**Search for a specified Debye temperature in crystals that contain manganese**

The aim is to find, among 13 crystals that contain manganese, one whose Debye temperature equals 553 K within 10 K. Candidates are calculated one at a time with PBE, using the unnamed plane-wave code.

Below, each candidate is listed with its known mean atomic mass.

```
candidate	mean atomic mass (u)
MnFePd6 (Fm-3m)	93.66
MnTe2 (Pa-3)	103.38
Mn2CoSi (F-43m)	49.22
MgMnSe2 (P-4m2)	59.30
TiMnCo2 (Heusler)	55.17
MnSi2 (I4/mcm)	37.04
CaMnSe2 (I4_1/amd)	63.24
V2Mn2O7 (C2/m)	29.43
Ti8Mn4BeOs3 (Pm-3m)	73.90
MnCO3 (R-3c)	22.99
BaMnBiAs (I4/mmm)	119.04
MnSn3Te4 (Pm-3m)	115.18
MnCdTe2 (P4/mmm)	105.64
```

The choice of candidates follows a trend from earlier results for crystals that contain manganese: a higher mean atomic mass mostly comes with a lower Debye temperature. The first candidate is BaMnBiAs, with a calculated Debye temperature of 213 K. To raise the result, we select Mn2CoSi, with a lower mean atomic mass of 49.22 u. Its value is 554 K. This crystal meets the target, and no further candidates are examined.